Worked example: the share of Te replaced by S at which CdTe (zinc blende) reaches a given volume per atom

At what share of Te replaced by S does the volume per atom of CdTe (zinc blende) reach 33.8 Å³, to within 0.5 Å³? We answer this with calculations using PBE in CP2K 2026.2. It should be borne in mind that the computations are limited to 0, 25, 50, 75 and 100 %.

A first calculation at 0 % yields 36.4 Å³.

The opening run, at an extreme setting, gave too high a value. That leaves settings on a single side. Next is 25 %, with a result of 33.7 Å³. We are within the tolerance, so the search is complete.